## Working out the pressure needed for a given lattice parameter b in Zr2TiGeO8 (Cm)

We used LAMMPS with rigid-ion Morse to work out which pressure gave Zr2TiGeO8 (Cm) a lattice parameter b of 3.8543 Å, allowing 0.0050 Å either way. Only the settings 0, 5, 10, 15 and 20 GPa are admissible for the calculations.

To begin with we ran at 0 GPa, and the result was 3.9357 Å. At this point the value was too high. We knew that pressure usually shortens the lattice parameters, so we moved to 5 GPa, which gave 3.9034 Å. Since the last step had not gone far enough, we went on past it to 10 GPa. That gave 3.8761 Å. We drew a straight line through the last two points, which hit the target near 14.0 GPa. We ran at 15 GPa, the closest setting we had, and got 3.8519 Å. So we had hit the target within the tolerance and stopped.